Here the target is a uniaxial stress of -2.30 GPa for SrHfO3 (I4/mcm), within 0.40 GPa, and the quantity we vary is the strain along [110] under uniaxial stress. Calculations are done with LDA in SIESTA 5.4.2. Keep in mind that calculations are available only at -1.5, -0.75, +0.75 and +1.5 %, so the answer has to be one of these settings.

Starting at +1.5 %, we find 4.30 GPa. So far the result is too high. Recall that more stretching needs more tensile stress. Following that, we try +0.75 % next and obtain 2.21 GPa.

A straight line through the last two runs reaches the target at about -0.87 %. The nearest available setting is -0.75 %, which gives -2.24 GPa. The target is met within the tolerance, and the search is complete.